Finding the biaxial strain in the (0001) plane that gives SiC (R3m) the right band gap

Calculations with PBEsol in VASP are used to track down the biaxial strain in the (0001) plane at which the band gap of SiC (R3m) comes to 1.550 eV, allowing a margin of 0.010 eV. Because runs can only be performed at 0, +1, +2 and +3 %, the question comes down to choosing among these settings.

The search begins at +3 %, where the result is 1.406 eV. Since the opening run was already at an extreme setting and fell short, the search could only move in one direction from there. It turned next to +2 %, which yields 1.478 eV. On a linear estimate, the target lies at about +1.0 %. The nearest setting that can be used is +1 %, and it gives 1.555 eV. With that, the target of 1.550 eV is met within the tolerance, and three runs turned out to be enough.